Search among zirconium-doped crystals for a given substitution energy

One candidate at a time, the substitution energy of 12 zirconium-doped crystals is calculated with LDA in VASP 6.6.1 until one lies within 0.200 eV of 1.089 eV. From earlier calculations, the changes in volume per atom of the candidates are as follows.

```
candidate  crystal structure                      defect  change in volume (%)
NbAl3                 I4/mmm  Zr-doped, cell of 36 atoms                   1.1
HfNbCN                   R3m  Zr-doped, cell of 28 atoms                   0.3
K2TaNbO6              P4/mmm  Zr-doped, cell of 40 atoms                   1.7
Al2O3                   C2/m  Zr-doped, cell of 30 atoms                   2.9
TiTaCo6               P4/mmm  Zr-doped, cell of 32 atoms                   0.7
ScAlInN3                P3m1  Zr-doped, cell of 24 atoms                  -0.4
ScInCu2O4              P-3m1  Zr-doped, cell of 32 atoms                   1.8
Hf2SiSnO8              I-4m2  Zr-doped, cell of 48 atoms                   0.2
SnPbBi2O6                 R3  Zr-doped, cell of 40 atoms                  -0.1
HfC                rock salt  Zr-doped, cell of 32 atoms                   0.3
TiAl3Mo3                  R3  Zr-doped, cell of 35 atoms                   1.2
YScN2                   P3m1  Zr-doped, cell of 36 atoms                  -1.0
```

Earlier results for zirconium-doped crystals show that those with a larger change in volume per atom mostly have a higher substitution energy, and this guides the choice. First in line is Zr-doped Hf2SiSnO8, whose substitution energy is -4.985 eV. With the result too low, Zr-doped Al2O3 is chosen for its larger change in volume per atom of 2.9 %. It yields 2.548 eV. The value lies above the target, so the search turns to a smaller change in volume per atom and takes Zr-doped ScInCu2O4, at 1.8 %. This gives 1.185 eV. That value lies close enough to 1.089 eV, and this crystal ends the search after three runs.